This search runs through 12 films that contain silver, one calculation at a time, until one has a work function of 4.743 eV, within 0.050 eV. All calculations use PBEsol in VASP.

Earlier calculations already provide the mean nearest-neighbour distance of each candidate, as listed below.

```
candidate         crystal structure                     film  mean nearest-neighbour distance (Å)
CdAgPt2Pb2(110)                   –   9 Å, Ag at the surface                               2.7354
Ag6Au(11-20)                    R-3                   11.4 Å                               2.7960
CrAgS2(11-20)                   R3m                    5.2 Å                               2.3146
InAg3(111)                        –  10 Å, In at the surface                               2.8995
Ni2CuAg(100)                      –   8 Å, Ag at the surface                               2.4239
Ag2Pd(100)                     C2/m                   16.9 Å                               2.7644
BaGaAg2(11-20)                 R-3m                    6.9 Å                               2.8351
AgAuPt2(010)                   C2/m                    8.4 Å                               2.6932
Li2Mg15Ag3(0001)                  –  12 Å, Li at the surface                               3.0083
AgP2(001)                    P2_1/c                    3.6 Å                               2.2344
NiAg3(111)               Cu3Au type                   11.3 Å                               2.7138
YAgSb2(100)                  P4/nmm                    8.6 Å                               2.8838
```

In earlier results for films that contain silver, the mean nearest-neighbour distance and the work function have mostly moved in opposite directions, so that a larger mean nearest-neighbour distance meant a smaller work function. The search follows this trend.

Starting with Ni2CuAg(100), we find a work function of 4.833 eV. The last result lies above the target, which calls for a larger mean nearest-neighbour distance. The candidate AgAuPt2(010), at 2.6932 Å, yields 5.028 eV. With AgAuPt2(010), the value went the wrong way despite the rule of thumb. Clearly the mean nearest-neighbour distance is not the only factor, and the search continues. To bring the value down toward the target, we take BaGaAg2(11-20), with a larger mean nearest-neighbour distance of 2.8351 Å. Its result is 3.311 eV. A linear estimate from the two latest results suggests a mean nearest-neighbour distance of roughly 2.7168 Å. Among those not yet tried, NiAg3(111) is nearest, with 2.7138 Å. Its result is 4.756 eV. That result lies within the tolerance, which makes this crystal the one being sought. The search ends after four runs.